Locating a target density among crystals of space group Fm-3m

Which of the 11 crystals of space group Fm-3m reaches a density of 5.15 g/cm³, within 0.20 g/cm³? To answer this, PBE calculations in VASP are run for one candidate at a time.

The following table gives the mean atomic mass of each candidate, which is already known.

```
candidate   mean atomic mass (u)
Nb3Au                        119
SrCaZr2O6                     41
Li3Bi                         57
NaScZr2O6                     35
KLaZr2O6                      46
Ba2TaFeO6                     61
InMo3                        101
Cs2AgSbBr6                    97
AuSn3                        138
Sr2MgIrO6                     49
K2MnAgF6                      35
```

Guiding the choice is a trend seen in earlier results for crystals of space group Fm-3m, where a higher mean atomic mass mostly goes with a higher density.

The search opens with Sr2MgIrO6, which gives 6.43 g/cm³. This is too high, so a crystal with a lower mean atomic mass is next: NaScZr2O6, with 35 u. It gives 4.15 g/cm³. The last two results, joined by a straight line, point to a mean atomic mass near 41 u. Next is SrCaZr2O6, whose mean atomic mass of 41 u is closest, and it gives 4.70 g/cm³. This is too low, so a crystal with a higher mean atomic mass is next: KLaZr2O6, with 46 u. It gives 5.25 g/cm³. Here the search stops, since this crystal meets the target within the tolerance.